For K2Hg2BiSb (P-6m2), the pressure that gives a lattice parameter c of 9.707 Å, within 0.070 Å, is sought with WC calculations in GPAW 26.7.0. Only the settings 0, 1, 2 and 3 GPa are available for runs.

Run one: 0 GPa, with 10.226 Å. Because pressure usually shortens the lattice parameters, a value that is too high points to 1 GPa. That setting gives 9.731 Å. That meets the target of 9.707 Å within tolerance. The search stops here, after two runs.